The question here is which of 9 films with (010) faces that contain phosphorus has an ionisation energy of 5.61 eV, to within 0.03 eV. We calculate the ionisation energy for one candidate at a time with PBEsol in VASP 6.6.1.

The band gap of each candidate is already known from earlier calculations and is listed below.

| candidate | crystal structure | film | band gap (eV) |
|---|---|---|---|
| AlIn3As2P2(010) | Cm | 8.3 Å | 1.176 |
| AlGa2In3As3P3(010) | Cm | 18.3 Å | 0.761 |
| In3SbAsP(010) | Imm2 | 8.7 Å | 0.643 |
| GaInAsP(010) | Cm | 4.1 Å | 1.618 |
| Al3GaP4(010) | Cm | 3.9 Å | 2.090 |
| OsP2(010) | Pnnm | 17.7 Å | 0.562 |
| AlGa2As2P(010) | Cm | 7.9 Å | 1.030 |
| Al6Sb3As2P(010) | Cm | 12.5 Å | 0.593 |
| AlB3PN3(010) | Cm | 5.6 Å | 1.634 |

The choice is guided by earlier results for films with (010) faces that contain phosphorus, in which candidates with a larger band gap mostly have a higher ionisation energy.

The search begins with Al3GaP4(010), giving 5.95 eV. This is above the target, so we move to a crystal with a smaller band gap, namely GaInAsP(010) (1.618 eV), which gives 5.30 eV. Too low, then, so we look for a larger band gap and pick AlB3PN3(010) (1.634 eV). The result is 5.36 eV. Across three runs, nothing turned up. The results and the search rule together point to a band gap somewhere between 1.634 eV and 2.090 eV, and no remaining candidate has a value there. Of those calculated, AlB3PN3(010) came closest, with 5.36 eV.